## Search for a target electronic permittivity among crystals that contain zirconium

The electronic permittivity of 11 crystals that contain zirconium is calculated one candidate at a time, with PBE in VASP 6.6.1, until one comes within 0.04 of 18.39.

Earlier calculations give the following values of band gap for the candidates.

```
candidate                  band gap (eV)
ZrSnO4 (I4_1/amd)                    2.5
Zr3GeO8 (Cmmm)                       2.3
ZrHfSiO6 (P3m1)                      2.5
KLaZr2O6 (P4/mmm)                    3.0
ZrCoAs (half-Heusler)                1.2
CaZrAl2O6 (R32)                      3.7
Ca2ZrTiO6 (P4mm)                     3.0
SrZrO3 (cubic perovskite)            3.3
BaCaZr2O6 (Cmmm)                     3.1
ZrHf2TiO8 (P2)                       3.0
ZrHf2TiO8 (C222)                     2.9
```

The choice was guided by a trend found in earlier results for crystals that contain zirconium: where the band gap is larger, the electronic permittivity is mostly lower. The first candidate is ZrHf2TiO8 (C222), with a calculated electronic permittivity of 4.75. This result is too low, so a crystal with a smaller band gap is taken next: ZrCoAs, with 1.2 eV. It gives 18.40. As the result lies within the tolerance, the search ended with this crystal.